**Reaching a set effective hole mass in SiO2 (rutile) by varying the biaxial strain in the (001) plane**

The question is which biaxial strain in the (001) plane gives SiO2 (rutile) an effective hole mass of 1.209 mₑ, to within 0.008 mₑ. I answered it with PBE calculations in VASP 6.6.1. Runs are only available at -2, -1, 0 and +2 %.

I started at -2 % and got 1.191 mₑ. 0 % comes next, because the first run sat at the limit of the settings and fell short, leaving only one side. It gives 1.276 mₑ. -2 % and 0 % bracket the target, so -1 % is next. It gives 1.232 mₑ. So the search ends without a match. Between neighbouring settings -2 % and -1 % the result passes 1.209 mₑ, but neither is close enough. Best is -2 %, giving 1.191 mₑ. Interpolating linearly, 1.209 mₑ would be reached at about -1.6 %.